Among 13 crystals that contain nitrogen, we look for a volume per atom of 9.909 Å³, allowing a tolerance of 0.400 Å³. The volume per atom is computed with CHGNet 0.3.0 in the chgnet package, one candidate at a time. As a guide, the known values of the mean atomic mass are listed below for each candidate.

```
candidate          mean atomic mass (u)
ZrHfCN (R3m)                      73.93
NbCrN2 (Pmm2)                     43.23
Hf2TiN3 (Immm)                    74.48
HfTi3AlN3 (P-3m1)                 48.89
Hf2CN (R-3m)                      95.75
Ba2BrN (R-3m)                     92.14
W3Mo5N8 (P-3m1)                   71.46
Sc3Se3N (P-62m)                   55.11
Si5GeN8 (Pm)                      23.22
TaNb7N8 (Pmm2)                    58.96
ZrN (NiAs type)                   52.62
ZrHfN2 (R-3m)                     74.43
AlB2N3 (Cc)                       15.10
```

Among crystals that contain nitrogen, a higher mean atomic mass has mostly gone together with a larger volume per atom in earlier results, and the choice of candidates is guided by this.

We start with ZrHfCN, which gives 12.393 Å³.

Because this is too high, the search moves to TaNb7N8, a crystal with a lower mean atomic mass of 58.96 u. Its result is 10.849 Å³.

From the last two results, a linear estimate suggests a mean atomic mass of about 49.85 u. We therefore calculate HfTi3AlN3, whose mean atomic mass of 48.89 u is the closest left, and obtain 12.070 Å³.

Contrary to the rule of thumb, HfTi3AlN3 takes the result further from the target. The mean atomic mass evidently does not decide alone, and we continue. With the result above the target, we continue with NbCrN2, whose mean atomic mass is lower at 43.23 u. It gives 9.822 Å³.

With this result, the crystal sought has been found, after four runs in total.